### Which share of Te replaced by Se gives the wanted lattice parameter b for Bi4AsTe4Br (C2/m)

To find the share of Te replaced by Se that gives Bi4AsTe4Br (C2/m) a lattice parameter b of 4.2797 Å (within 0.0080 Å), I ran SIESTA with PBEsol+D3(BJ) at several settings. We can only run it at 0, 25, 50, 75 and 100 %.

I began with a run at 50 %. It came out at 4.2102 Å. That is too low. One run doesn't tell which way to go, so I ran a second one at 0 %. It gave 4.2844 Å. This lies within the tolerance of the target. The search took two runs.